# A target mean nearest-neighbour distance among crystals that contain oxygen

Among 9 crystals that contain oxygen, a crystal with a mean nearest-neighbour distance of 1.728 Å within 0.040 Å is sought. The mean nearest-neighbour distance is calculated for one candidate at a time, with PBE+D3(BJ) in VASP. Known values of mean atomic mass for all candidates are given in the following table.

| candidate | mean atomic mass (u) |
|---|---|
| ZnPb3O4 (P4mm) | 93.87 |
| TaNbO4 (Cm) | 56.31 |
| CdH2O2 (Cm) | 29.28 |
| CuSnO2 (I4mm) | 53.56 |
| ScAuO2 (P3m1) | 68.48 |
| ZrCdBr2O2 (P4mm) | 65.91 |
| AuO2 (Cmcm) | 76.32 |
| RbBH8O7 (P-1) | 12.73 |
| Be3HgO4 (I-42m) | 36.45 |

For crystals that contain oxygen, earlier results indicate that the mean nearest-neighbour distance is mostly larger where the mean atomic mass is higher. Candidates are chosen accordingly.

For ZrCdBr2O2, the first candidate, a mean nearest-neighbour distance of 2.439 Å is obtained.

A lower mean atomic mass is sought because the last value is too high. The candidate CdH2O2 (29.28 u) is taken and gives 1.242 Å.

The last two results, joined by a straight line, point to a mean atomic mass of about 44.15 u. The candidate Be3HgO4, with 36.45 u, lies closest and gives 1.755 Å.

This crystal is therefore the one sought, and the search ends after three runs.